### Searching crystals that contain hafnium for a given formation energy

Problem: find a crystal among 9 crystals that contain hafnium with a formation energy of -0.60 eV/atom, within 0.09 eV/atom. Method: calculate the formation energy with SevenNet-0 in SevenNet 0.13.0, candidate by candidate.

From earlier calculations we know the mean nearest-neighbour distance of each candidate. These values are collected below.

```
candidate	mean nearest-neighbour distance (Å)
HfSnPb2O6 (Pmm2)	2.157
Zr2HfGeO8 (C222)	2.005
HfTiPb2O6 (R3m)	2.075
MgHfZnSe4 (C2/m)	2.531
MgHfO3 (P4mm)	2.022
HfSn3O8 (P-42m)	2.049
ZrHfTiNi3Sn3 (Cm)	2.593
HfCo2WSi2 (Pmc2_1)	2.405
Zr3HfPb4O12 (I4mm)	2.150
```

The choice is guided by earlier results for crystals that contain hafnium, in which a larger mean nearest-neighbour distance mostly comes with a higher formation energy.

The first candidate is Zr3HfPb4O12, with a formation energy of -2.49 eV/atom. The value falls short of the target, which points to a crystal with a larger mean nearest-neighbour distance. ZrHfTiNi3Sn3 has 2.593 Å, and its calculation gives -0.60 eV/atom. This is the crystal we were looking for, so the search ends here.